# Finding the strain along [010] under uniaxial stress at which LaTiFe4Si4 (C2/m) reaches a target volume per atom

To find the strain along [010] under uniaxial stress that gives LaTiFe4Si4 (C2/m) a volume per atom of 14.68 Å³ (within 0.01 Å³), I ran a series of PBE calculations in VASP. Runs can be set up at -1.5, 0, +1.5 and +3 %, but not at any setting other than these.

The first run, at 0 %, gives 14.61 Å³. So far the result is too low, and because stretching a crystal usually gives it more volume, the search moves to +1.5 %. That run gives 14.68 Å³. So +1.5 % does the job, giving 14.68 Å³. That took two runs altogether.